Target lattice parameter b of PdPtSiGe (Pm): search over pressure

Sought: the pressure at which PdPtSiGe (Pm) has a lattice parameter b of 3.5491 Å, within 0.0040 Å. Calculated with PBEsol in the unnamed plane-wave code. The available settings are limited to 0, 2.5, 5 and 10 GPa.

First run at 5 GPa: 3.5385 Å. The value so far is too low. Since pressure usually shortens the lattice parameters, the next run uses 0 GPa, which gives 3.5748 Å. The last two runs, joined by a straight line, put the target at about 3.5 GPa. The run at 2.5 GPa, nearest available, gives 3.5560 Å. No available setting gives 3.5491 Å within the tolerance. It falls between the results for 2.5 GPa and 5 GPa, and the closer of these is 2.5 GPa, with 3.5560 Å. Linear interpolation suggests about 3.5 GPa.

The table below gives every run in order of execution.

| pressure (GPa) | b (Å) |
|---|---|
| 5 | 3.5385 |
| 0 | 3.5748 |
| 2.5 | 3.5560 |